For YAlGaN3 (P2_1), which strain along [010] under uniaxial stress gives a band gap of 3.89 eV, within 0.01 eV? We answer this with calculations in GPAW, using HSE06@PBE. All structures had first been relaxed with PBE, and the calculations were then done on them. Only the settings 0, +0.8, +1.6 and +2.4 % are available for calculation.

A first calculation at 0 % yields 3.78 eV.

With the first run already at an end of the range and its value too low, there was just one direction left to go. Moving that way to +1.6 % gave 3.89 eV.

That is close enough to the target to count, and the search ends here.